Pressure as a means of setting the mean nearest-neighbour distance of TiRu (CsCl type)

This study seeks the pressure that brings the mean nearest-neighbour distance of TiRu (CsCl type) to 2.6150 Å, within 0.0020 Å, by means of PBEsol calculations with VASP. Calculations could be carried out only at 0, 3, 6 and 9 GPa.

A first calculation is made at 0 GPa, giving 2.6365 Å.

The current value is too high. As pressure usually brings the atoms closer together, the appropriate next setting is 3 GPa, for which the calculation returned 2.6255 Å.

From a linear estimate through the last two points, the target is expected near 5.9 GPa. We therefore run at 6 GPa, the closest available setting, and obtain 2.6152 Å.

This falls within the tolerance, and the search is accordingly concluded.